Search over biaxial strain in the (100) plane for Mg3CoF8 (Cmmm). Goal: mean nearest-neighbour distance 2.0161 Å ± 0.0030 Å. Each run uses MACE-MPA-0 in MACE. Runs are available only at -1, 0, +1 and +2 %.

Run 1 at 0 % yields 2.0242 Å. Current result: too high. Because stretching a crystal usually moves its atoms apart, the search moves to -1 %. Result: 2.0112 Å. No setting meets the tolerance. The target 2.0161 Å lies between the results of the neighbouring settings -1 % and 0 %, but neither is close enough. The closest is -1 %, at 2.0112 Å. Linear interpolation between the two reaches the target at about -0.6 %.